Using PBE in FLEUR, the band gap is calculated for candidates from a set of 10 crystals of space group Cm that contain nitrogen, one after another, until one reaches 0.93 eV within 0.05 eV. Before these calculations, the structures had been relaxed with r2SCAN. The following table gives the known mean atomic mass of every candidate.

```json
[
  {"candidate": "Y3AlInN5", "mean atomic mass (u)": 47.86},
  {"candidate": "Sc3AlInN5", "mean atomic mass (u)": 34.67},
  {"candidate": "Ta5VN3", "mean atomic mass (u)": 110.86},
  {"candidate": "YScIn2N4", "mean atomic mass (u)": 52.44},
  {"candidate": "Y3Sc2AlN6", "mean atomic mass (u)": 38.97},
  {"candidate": "Zr7HfC5N3", "mean atomic mass (u)": 57.45},
  {"candidate": "Zr7HfC3N5", "mean atomic mass (u)": 57.70},
  {"candidate": "TaW2N3", "mean atomic mass (u)": 98.44},
  {"candidate": "ScGaIn2N4", "mean atomic mass (u)": 50.04},
  {"candidate": "ZrHfTi2N4", "mean atomic mass (u)": 52.68}
]
```

Earlier results for crystals of space group Cm that contain nitrogen show that those with a higher mean atomic mass mostly have a smaller band gap. This guides the choice of candidates. Starting with Y3Sc2AlN6, the search obtains a band gap of 0.32 eV. This is too low, so the next candidate should have a lower mean atomic mass: Sc3AlInN5, with 34.67 u. It gives 0.94 eV. This crystal meets the target of 0.93 eV within the tolerance, and the search ends after two runs.